**Tuning the minimum direct gap of B (R-3m) by strain along [1-100] under uniaxial stress**

We want the strain along [1-100] under uniaxial stress that brings the minimum direct gap of B (R-3m) to 1.717 eV, give or take 0.009 eV. Calculations with PBEsol, run in GPAW, are used to find it. For reference, the available settings are -0.75, 0, +0.75 and +1.5 %, and no others.

Starting at +1.5 %, the result is 1.782 eV. As the opening run used the end-most setting and the result was too high, the search can only go one way from here. 0 % gave 1.655 eV. On a straight line through the last two results, the target would lie at about +0.73 %. The nearest setting to hand is +0.75 %. It gives 1.718 eV. This meets the target of 1.717 eV to within the tolerance, and the search ends.